**Finding the biaxial strain in the (0001) plane that gives LaFe2BiO6 (R3) a chosen density**

The question is which biaxial strain in the (0001) plane gives LaFe2BiO6 (R3) a density of 7.419 g/cm³, with a tolerance of 0.020 g/cm³. Runs with PBE in VASP settle it. The calculations cover only the settings -2, -1, 0, +1 and +2 %.

A first calculation at 0 % returns 7.344 g/cm³.

So far the value is too low. Given that stretching a crystal usually lowers its density, the search turns to -1 %, where the calculation yields 7.427 g/cm³.

Here the result reaches the target of 7.419 g/cm³ within the tolerance, and the search ends.